Aim: to find which of 12 crystals of space group R-3m that contain selenium has a transverse speed of sound of 1.846 km/s, within 0.060 km/s. The transverse speed of sound is calculated with r2SCAN in VASP, one candidate at a time.

Values of volume per atom from earlier calculations are given for all candidates in the table below.

| candidate | volume per atom (Å³) |
|---|---|
| ScTlSe2 | 26.22 |
| LuTlSe2 | 28.09 |
| Sn2SeS3 | 24.53 |
| Rh3Ge2Se2 | 17.05 |
| Rh3Si2Se2 | 16.16 |
| Sn2SeO3 | 17.11 |
| YTlSe2 | 29.14 |
| Pb2SeS | 28.04 |
| LaTlSe2 | 32.35 |
| Cd2SeS | 21.72 |
| Cs4SeS | 47.81 |
| Sn2Te3Se | 32.37 |

Earlier work on crystals of space group R-3m that contain selenium shows that a larger volume per atom is mostly found together with a lower transverse speed of sound, and this is used to direct the search.

The search starts with Rh3Ge2Se2, which gives 2.608 km/s.

The result exceeds the target. The next candidate therefore has a larger volume per atom: YTlSe2 (29.14 Å³), which gives 1.989 km/s.

A straight line through the last two results puts the target at a volume per atom of about 31.93 Å³. Of the remaining candidates, LaTlSe2 (32.35 Å³) comes nearest, and it gives 1.787 km/s.

This is the crystal that was sought, and the search ends.